I search for the volume per atom at which the band gap of CsCl (CsCl type) comes to 5.24 eV, accepting a deviation of 0.02 eV. Each run is a PBEsol calculation in the unnamed code. I can only carry out calculations at 33.669, 34.1, 35.044, 35.496, 35.693, 37.305, 38.627, 38.849, 39.901 and 43.244 Å³ and at no other setting.

My first calculation is at 34.1 Å³, and the result is 5.18 eV. The value is below the target. To learn which direction raises it, I run a second point at 35.693 Å³ and get 4.98 eV. A straight line through the last two runs reaches the target at about 33.62 Å³. The nearest available setting is 33.669 Å³, which gives 5.23 eV. I am now within the tolerance of the target and stop after three runs.